Finding the thickness of a film with (11-20) faces that gives NbN (NiAs type) a chosen mean nearest-neighbour distance

We want to find the thickness of a film with (11-20) faces at which NbN (NiAs type) has a mean nearest-neighbour distance of 2.0324 Å, give or take 0.0040 Å. To get there we run r2SCAN+D3(BJ) calculations in the unnamed code. The list of possible settings is short: 4.5, 6, 7.5 and 9 Å. Nothing outside that list can be run.

A first run at 6 Å gives 2.0717 Å. The result is too high, and we need a second point to know which way to move. At 9 Å we get 2.1131 Å. That step went the wrong way, so we go to the other side, to 4.5 Å. It gives 2.0302 Å. This result is close enough to the target of 2.0324 Å, which ends the search.